It is to be determined at which strain along [100] under uniaxial stress a volume per atom of 24.561 Å³ ± 0.020 Å³ is obtained for Si5GeSn2 (Cm). PBE calculations are run in CP2K 2026.2 for this. No settings other than -2, -1, 0, +1 and +2 % are accessible for the runs.

The first run is made at 0 %, and 24.433 Å³ is obtained.

Because stretching a crystal usually gives it more volume, a value that is too low indicates on which side the next setting should lie. The setting +2 % was taken and yielded 24.661 Å³.

About +1.1 % is obtained as a linear estimate from the last two runs. +1 % is the nearest setting available, and 24.560 Å³ is found there.

With this, the target of 24.561 Å³ is met within the tolerance, and the search is ended.